We search 12 crystals that contain copper for a formation energy of −0.0832 eV/atom, within 0.0200 eV/atom, using LDA calculations in SIESTA, one candidate after another. Before starting, look at the mean nearest-neighbour distance of the candidates, which earlier calculations provide:

| candidate | structure | mean nearest-neighbour distance (Å) |
|---|---|---|
| Cu2PtO4 | I4_1/a | 1.8755 |
| CuAg | Pmmn | 2.6127 |
| Ti2NiCu | P2_1/m | 2.4731 |
| CuMo3 | Cu3Au type | 2.7079 |
| AlGaCu2Te4 | I-4 | 2.5673 |
| Ti2CuRu | P2_1/m | 2.4724 |
| Al2CoCu | Heusler | 2.4764 |
| Cu3Pt | Pmmm | 2.5003 |
| TaAlCoCu | Pmm2 | 2.4102 |
| ZnCu2SnSe3S | Cm | 2.3331 |
| AlCuW | Imma | 2.5087 |
| Ni3CuSn2 | P6/mmm | 2.5108 |

In earlier results for crystals that contain copper, crystals with a larger mean nearest-neighbour distance mostly show a higher formation energy. That is the rule used here to select candidates.

1. The first candidate is CuMo3, with a formation energy of 0.1948 eV/atom.
2. With the value above the target, Cu3Pt is chosen for its smaller mean nearest-neighbour distance of 2.5003 Å. It yields −0.0775 eV/atom.

The search among the candidates therefore ends with this crystal, whose result lies within the tolerance.